Let's find, for Zr (bcc), the pressure at which the mean nearest-neighbour distance is 3.0944 Å, allowing 0.0008 Å either way. The calculations are done with r2SCAN in VASP. Here the choice is fixed in advance: a run is possible at 0, 0.5, 1 and 1.5 GPa and at no other setting.

The first run, at 0 GPa, gives 3.1000 Å.

With the value too high, and given that pressure usually brings the atoms closer together, the next setting to try is 1 GPa. It gives 3.0886 Å.

A linear estimate from the last two runs points to about 0.49 GPa. Taking the nearest available setting, 0.5 GPa, we get 3.0943 Å.

That is within the tolerance, so we stop.

Below is every run from the steps above, kept in the order they happened.

| pressure (GPa) | mean nearest-neighbour distance (Å) |
|---|---|
| 0 | 3.1000 |
| 1 | 3.0886 |
| 0.5 | 3.0943 |